We determine, through calculations with r2SCAN in VASP 6.6.1, the biaxial strain in the (001) plane at which the volume per atom of Ti2NbVN4 (Pmmm) equals 9.41 Å³ within 0.02 Å³. Only the settings -3, -2, -1 and 0 % were available for the calculations, and any answer must be drawn from them.

A first calculation at 0 % gives 9.64 Å³.

The value so far was too high. Because stretching a crystal usually gives it more volume, the next run used −2 %, which gave 9.41 Å³.

That is close enough to the target of 9.41 Å³, and the search is complete after two runs.